This page tracks a search among 12 crystals that contain scandium. The goal is a maximum zone-centre phonon frequency without LO shift of 391.1 cm⁻¹, give or take 20.0 cm⁻¹. Candidates are calculated one by one with PET-OMat-S in UPET 0.3.1.

Earlier calculations give the mean nearest-neighbour distance of each candidate. The table below lists them.

| candidate | mean nearest-neighbour distance (Å) |
|---|---|
| Ca2ScVO6 (P4/mmm) | 2.07 |
| Sc4AlInN6 (C2/m) | 2.18 |
| Sc4AlInFe2 (Pmmm) | 2.79 |
| Sc4AlIn2N7 (R3m) | 2.24 |
| Sc2ZnPd (Heusler) | 2.89 |
| ScNbSi2 (Amm2) | 2.66 |
| Sc2Nb2AgAu (Cm) | 2.97 |
| SmScIr4 (F-43m) | 2.81 |
| Sc5In2N7 (I4/mmm) | 2.25 |
| ScAlCdTe2S2 (C2) | 2.46 |
| ScRe5Sn2C2 (I4/mmm) | 2.26 |
| Sc4AlInIr2 (Pmmm) | 2.86 |

In earlier results for crystals that contain scandium, candidates whose mean nearest-neighbour distance is larger mostly have a maximum zone-centre phonon frequency without LO shift that is lower. We rely on this when choosing. The search begins with Sc2ZnPd, which gives 215.3 cm⁻¹. Below target. The next choice is ScNbSi2, with a smaller mean nearest-neighbour distance of 2.66 Å. Its result is 362.3 cm⁻¹. The result is below the target. The next candidate should have a smaller mean nearest-neighbour distance. We take ScAlCdTe2S2, whose mean nearest-neighbour distance is 2.46 Å, and get 402.5 cm⁻¹. We have our crystal. ScAlCdTe2S2 yields 402.5 cm⁻¹, within range of 391.1 cm⁻¹, after three runs.